The question here is which biaxial strain in the (001) plane gives AlGa6InN8 (P-42m) a density of 6.012 g/cm³, within 0.005 g/cm³, and we settled it with PBEsol calculations in VASP 6.6.1. Calculations are available only at -1, -0.5, 0, +0.5 and +1 %, so the answer is limited to these settings.

Starting at -0.5 %, we obtain 5.985 g/cm³. It is known that stretching a crystal usually lowers its density. As the value so far is too low, the search turned to -1 %, where the result was 6.011 g/cm³. This lies within the tolerance around the target of 6.012 g/cm³, so the search ends after two runs.